**Dependence of the band gap of ScPbPBr2 (P-6m2) on the pressure**

At what pressure does the band gap of ScPbPBr2 (P-6m2) come to 0.65 eV, within 0.02 eV? To find out, calculations were run with LDA in GPAW 26.7.0. The atomic positions and cell shapes were optimized in advance with another method, r2SCAN+rVV10. Calculations are available only at the settings 0, 1.5, 3 and 4.5 GPa.

The initial run is made at 0 GPa and gives 1.00 eV. First run: extreme setting, value too high. Only the settings on one side remain, so 3 GPa comes next. Result: 0.81 eV. A straight line fitted to the previous two runs crosses the target at about 5.5 GPa. The next calculation uses the closest available setting, 4.5 GPa, and yields 0.65 eV. This meets the target of 0.65 eV within the tolerance, and the search concludes after three runs.